Which of the crystals of two elements has the wanted density

Task: among 10 crystals of two elements, identify one whose density is 8.5 g/cm³ to within 0.4 g/cm³. The density is obtained with SCAN calculations in GPAW, one crystal at a time. Known values of mean atomic mass for the candidates:

| candidate | structure | mean atomic mass (u) |
|---|---|---|
| GeSn | P-3m1 | 95.7 |
| RbF | P6_3/mmc | 52.2 |
| TiRh | CsCl type | 75.4 |
| Si2Ge | I-4m2 | 42.9 |
| HfRu3 | Cu3Au type | 120.4 |
| PtBi | CsCl type | 202.0 |
| InF | rock salt | 66.9 |
| YSb | rock salt | 105.3 |
| SiPb | CsCl type | 117.6 |
| CaPb3 | Cu3Au type | 165.4 |

Earlier results for crystals of two elements show that those with a higher mean atomic mass mostly have a higher density. This guides the choice.

Candidate 1 is RbF, with a density of 3.2 g/cm³. Too low. We therefore take HfRu3, whose mean atomic mass is higher (120.4 u), and obtain 13.4 g/cm³. A straight line through the last two results puts the target at a mean atomic mass of about 87.6 u. Of those left, GeSn is nearest (95.7 u) and gives 5.5 g/cm³. Linearly, the target corresponds to a mean atomic mass of about 105.1 u. Among the remaining crystals, YSb, with 105.3 u, is nearest. It gives 5.9 g/cm³. Below target, so the next candidate has a higher mean atomic mass. This is SiPb, at 117.6 u, giving 8.4 g/cm³. This crystal therefore meets the requirement, which ends the search.